### Finding a crystal with a given band gap among crystals that contain fluorine

Here is a search problem. Which of these 13 crystals that contain fluorine has a band gap of 7.403 eV to within 0.200 eV? We answer it with GPAW at the HSE06@PBE level, one candidate after another. Before these calculations, the crystal structures had been relaxed with LDA.

The candidates and their known mean atomic mass are as follows.

| candidate | structure | mean atomic mass (u) |
|---|---|---|
| NaTlF4 | R-3m | 50.56 |
| CsKH2F4 | I422 | 31.25 |
| MgZnF4 | Cmmm | 27.61 |
| KF | rock salt | 29.05 |
| NaInF4 | R-3m | 35.63 |
| NaF | rock salt | 20.99 |
| KHF2 | I4/mcm | 19.53 |
| CsInF3 | Fm-3m | 60.94 |
| PbClF | half-Heusler | 87.22 |
| CaClF | P4/nmm | 31.51 |
| CdF2 | fluorite | 50.14 |
| NaYF4 | R-3m | 31.31 |
| K2WSnF12 | Cmmm | 38.05 |

For crystals that contain fluorine, earlier results show the mean atomic mass and the band gap mostly moving in opposite directions, so a higher mean atomic mass suggests a smaller band gap. That guides our choice.

Starting with NaF, we get 8.941 eV.

Too high a result points to a higher mean atomic mass, and NaInF4, at 35.63 u, is calculated next, yielding 6.639 eV.

A linear estimate from the last two results suggests a mean atomic mass of roughly 30.77 u. We take CsKH2F4, whose mean atomic mass of 31.25 u is nearest, and get 8.672 eV.

A straight line through the last two results puts the target at a mean atomic mass of about 33.98 u. Of the remaining candidates, CaClF comes nearest (31.51 u), and it gives 7.269 eV.

So this crystal is the one we were looking for.